To find the biaxial strain in the (0001) plane at which Al5GaAs5P (P3m1) has a mean nearest-neighbour distance of 2.6035 Å within 0.0010 Å, runs at several settings are calculated with SevenNet-l3i5 in SevenNet 0.13.0. Calculations are available only at -2.25, -1.5, -0.75 and 0 %.

Starting at 0 %, the result is 2.6168 Å. So far the value is too high. It is known that stretching a crystal usually moves its atoms apart, and this points to −1.5 % as the next setting. The calculation there gives 2.6035 Å. This meets the target of 2.6035 Å within the tolerance, which ends the search.